Tuning the volume per atom of B7SbN8 (Cm) by strain along [010] under uniaxial stress

At what strain along [010] under uniaxial stress does B7SbN8 (Cm) have a volume per atom of 10.92 Å³, within 0.01 Å³? GFN1-xTB runs in tblite 0.8.0 are used to find out. Runs are possible only at -1.5, -0.75, 0, +0.75 and +1.5 %.

Run one: 0 %, giving 10.97 Å³. So far the result is too high, and stretching a crystal usually gives it more volume. That points to -0.75 %, which gives 10.91 Å³. That is within the tolerance of the target, so the search ends. For exactly 10.92 Å³, interpolation between runs gives about -0.625 %.